We look for the strain along [100] under uniaxial stress at which Y2ScInN4 (Cm) has a volume per atom of 12.94 Å³, within 0.01 Å³, and run PET-OMAD-S calculations in UPET to find it. Runs exist only at the following settings: -2.25, -1.5, -0.75 and 0 %.

Starting at 0 %, the calculation gives 13.11 Å³. So far the result is too high. Because stretching a crystal usually gives it more volume, the next run uses -1.5 % and obtains 13.00 Å³. A straight line through the two latest runs hits the target at roughly -2.32 %. At -2.25 %, the nearest available setting, the result is 12.94 Å³. This lies within the tolerance, so the search stops.